**Finding the biaxial strain in the (11-20) plane that gives Zr2NbO6 (P-3m1) a chosen in-plane stress**

The question here is at which biaxial strain in the (11-20) plane the in-plane stress of Zr2NbO6 (P-3m1) reaches -3.809 GPa, to within 0.300 GPa. We answer it with PBE calculations in VASP. Runs were not possible at arbitrary settings. We could use -1, -0.5, +0.5 and +1 % and no others.

At +1 %, the starting point, the calculation yields 3.256 GPa. The result so far is too high. Since more stretching needs more tensile stress, the next setting should lie on the side that corrects this, so we ran -0.5 %, which gave -1.794 GPa. A straight line through the last two runs reaches the target at about -1.10 %. The nearest available setting is -1 %, which gives -3.708 GPa. This result meets the target within the tolerance, so we stopped the search at this point.

To see the runs side by side, the table below gives each of them in the order it was carried out.

| strain (%) | in-plane stress (GPa) |
|---|---|
| 1 | 3.256 |
| -0.5 | -1.794 |
| -1 | -3.708 |